Task: find the share of Si replaced by Ge at which the volume per atom of Si3N4 (Fd-3m) reaches 9.65 Å³, within 0.09 Å³. Each trial is a PET-OMat-S+D3(BJ) calculation in UPET 0.3.1. Runs can only be set up at the following settings: 0, 33.3, 66.7, 83.3 and 100 %.

A first calculation at 66.7 % yields 9.39 Å³. With the result below the target and only one run done, the direction is unclear. A run at 83.3 % gives 9.70 Å³.

With this, the result is within the tolerance and we stop after two runs. If one interpolates between the runs, 9.65 Å³ itself falls at about 80.6 %.